Using PBE calculations in Quantum ESPRESSO, one crystal at a time, we look among 11 crystals that contain carbon for a degree of spin polarisation near the Fermi level of 80.75 %, within 3.00 %.

Earlier calculations give the mean nearest-neighbour distance of each candidate, as listed in the table below.

```
candidate            mean nearest-neighbour distance (Å)
SrCo2SeC (I4mm)                                   2.2639
Zr3VCN3 (Amm2)                                    2.2184
VC (WC type)                                      2.1136
Zr2VCN2 (Immm)                                    2.2180
Mn6SiGeC2 (P4/mmm)                                2.0366
LiCo3C (Pm-3m)                                    2.0120
Hf3VCN3 (Amm2)                                    2.2123
CoBC (P-6m2)                                      1.8485
ScMn5Sn2C2 (I4/mmm)                               2.2279
Ga2Fe3Co3C (P4mm)                                 2.1768
Mn2FeSiC (P4/mmm)                                 2.0191
```

For crystals that contain carbon, earlier results indicate that mean nearest-neighbour distance and degree of spin polarisation near the Fermi level mostly run against each other. A larger mean nearest-neighbour distance tends to mean a smaller value of degree of spin polarisation near the Fermi level, and we let this steer the search.

1. The search opens with Zr3VCN3, whose degree of spin polarisation near the Fermi level is 10.85 %.
2. That falls short, so we pick a candidate with a smaller mean nearest-neighbour distance, namely CoBC (1.8485 Å), which yields 87.99 %.
3. Since the result is too high, we choose LiCo3C, whose mean nearest-neighbour distance of 2.0120 Å is larger. The calculation gives 81.54 %.

The result meets the condition, so this is the crystal sought, found after three runs.